Determination of the biaxial strain in its plane that sets the electron affinity of MoS2 (single layer)

At which biaxial strain in its plane does the electron affinity of MoS2 (single layer) come to 4.177 eV, to within 0.030 eV? Calculations with PBEsol in GPAW are used to find out. Permitted settings for the runs: 0, +1, +2 and +4 %.

Run 1 at +2 % gives 4.506 eV. As the value is too high and one run gives no direction, a second calculation is performed at 0 %, with the result 4.177 eV. The target is reached at 0 % (4.177 eV), after two runs.